This search looks among 14 crystals of space group P-6m2 that contain nitrogen for a density of 10.593 g/cm³, within 0.300 g/cm³, calculating one candidate at a time with MACE-MPA-0 in MACE 0.3.16.

Below, the known mean atomic mass is given for each candidate.

| candidate | mean atomic mass (u) |
|---|---|
| Nb2MoN3 | 53.96 |
| KNbNCl | 45.37 |
| Ta3Nb5N8 | 69.96 |
| RuMo3N4 | 55.62 |
| TaNb3N4 | 64.46 |
| V3N | 41.71 |
| HfTa5N6 | 97.27 |
| RbNbNCl | 56.96 |
| Ga3InN4 | 47.50 |
| HfNb3N4 | 64.15 |
| CrWN2 | 65.96 |
| LiNbNCl | 37.33 |
| NaNbNCl | 41.34 |
| ScGaN2 | 35.67 |

Guiding the choice here is a trend from earlier results for crystals of space group P-6m2 that contain nitrogen, in which a higher mean atomic mass mostly comes with a higher density. For the first candidate, TaNb3N4, the result is 9.861 g/cm³. Too low. Next comes Ta3Nb5N8, whose mean atomic mass is higher at 69.96 u, and it gives 10.648 g/cm³. That value lies within the tolerance, and the search among crystals ends here after two runs.